The target is a lattice parameter a of 3.450 Å for ScAlIn4N6 (P3m1), within 0.007 Å, and the setting to be found is the pressure. All runs use PET-OMat-S in UPET 0.3.1. The available settings are limited to 0, 5, 10, 15 and 20 GPa, and no runs are possible between or beyond them.

The search begins at 0 GPa. The result is 3.492 Å. The value so far is too high. Since pressure usually shortens the lattice parameters, the next run moves to 10 GPa, which gives 3.415 Å. Drawing a straight line through the last two results gives about 5.5 GPa for the target. The closest setting that can be run is 5 GPa. It gives 3.450 Å. This is within the tolerance, so the search ends here after three runs.